### Tuning the uniaxial stress of LaBrCl2 (Pm) through the strain along [100] under uniaxial stress

The question addressed by these PBEsol calculations in VASP 6.6.1 is at which strain along [100] under uniaxial stress the uniaxial stress of LaBrCl2 (Pm) equals −0.5 GPa, within a tolerance of 0.1 GPa. Only the settings -3, -1.5, +1.5 and +3 % were available for the runs.

Starting from +3 %, the first result is 0.9 GPa.

At this point the result is too high. It is known that more stretching needs more tensile stress. This points the search toward −1.5 %, where the value is −0.5 GPa.

Since this falls within the tolerance, the search is finished.